We searched for the biaxial strain in the (010) plane that gave Sr2TaBiO6 (Amm2) a band gap of 0.977 eV, within 0.020 eV. The calculations used PBEsol in Quantum ESPRESSO 7.5. Runs were possible only at -2, -1, 0, +1 and +2 %.

At +1 %, the first run gave 1.032 eV. The value lay above the target. One run could not tell us which way to move. At 0 %, we got 1.114 eV. The linear estimate from the last two runs was about +1.7 %. The nearest setting we could use was +2 %. There the value was 0.991 eV. The result was close enough to the target of 0.977 eV. The search ended after three runs.

The table shows each run in turn, from the first to the last.

| strain (%) | band gap (eV) |
|---|---|
| 1 | 1.032 |
| 0 | 1.114 |
| 2 | 0.991 |